To find the biaxial strain in the (0001) plane that brings the minimum direct gap of GeBi4Te7 (P-3m1) to 0.289 eV (within 0.007 eV), a series of LDA calculations was run in GPAW 26.7.0. All geometries come from an earlier relaxation with rev-vdW-DF2. Only the following settings can be checked: 0, +1, +2 and +3 %.

At 0 %, the starting point, the result is 0.336 eV. Run one was made at the end of the range and returned too high a value. That leaves settings on one side only. +1 % comes next and gives 0.284 eV. That is within tolerance of the target, so the search stops here.